# Finding a chosen estimated Vickers hardness among crystals of space group P3m1

Here the question is which of 15 crystals of space group P3m1 gives an estimated Vickers hardness of 22.7 GPa. A deviation of 0.6 GPa is allowed. The estimated Vickers hardness is calculated candidate by candidate, using PET-MAD-S 1.6 in UPET 0.3.1. We start from known values. Earlier calculations give the bulk modulus of all candidates, listed here.

\begin{tabular}{lr}
\hline
candidate & bulk modulus (GPa) \\
\hline
Si4Ge5Sn3 & 62.41 \\
Al3In3Sb4As2 & 50.28 \\
GaAlSb2 & 50.56 \\
GaIn5SbP5 & 61.58 \\
GaAlP2 & 80.79 \\
GaBAsP & 97.53 \\
Ga2In2SbAsP2 & 58.48 \\
GaIn2Sb2P & 49.67 \\
Al3As2P & 71.29 \\
GaAlAs2 & 67.32 \\
GaAlN2 & 194.91 \\
Si5SnC6 & 195.68 \\
Al2InP3 & 74.16 \\
Ga2InSb3 & 44.96 \\
Al2InPN2 & 123.60 \\
\hline
\end{tabular}

For crystals of space group P3m1, earlier results link two properties. When the bulk modulus is higher, the estimated Vickers hardness is mostly higher. The search follows this trend.

1. The first calculation is for GaAlAs2. It gives an estimated Vickers hardness of 6.1 GPa.
2. The value is too low. The next crystal, Si5SnC6, has a higher bulk modulus: 195.68 GPa. It gives 22.8 GPa.

That is close enough to 22.7 GPa. So this crystal is the answer. It took two runs.